The task is to find a crystal with a formation energy of 0.4290 eV/atom, within 0.0200 eV/atom, among 9 crystals of the Cu3Au type that contain lead. Calculations run one by one with MACE-MPA-0 in MACE. The mean nearest-neighbour distance of each candidate is known from earlier calculations. The table below lists them.

| candidate | mean nearest-neighbour distance (Å) |
|---|---|
| LaPb3 | 3.5057 |
| Ir3Pb | 2.8616 |
| Ni3Pb | 2.6898 |
| La3Pb | 3.5889 |
| MgPb3 | 3.4611 |
| Cd3Pb | 3.3074 |
| SrPb3 | 3.5678 |
| AgPb3 | 3.4214 |
| CaPb3 | 3.5008 |

Earlier results for crystals of the Cu3Au type that contain lead show a trend. Those with a larger mean nearest-neighbour distance mostly have a lower formation energy. This guides the choice of the next candidate.

Cd3Pb is calculated first. It gives 0.0505 eV/atom. Too low. So the next pick has a smaller mean nearest-neighbour distance. Ir3Pb, with 2.8616 Å, gives 0.4322 eV/atom. The target was 0.4290 eV/atom. This crystal meets it. No further candidates are needed.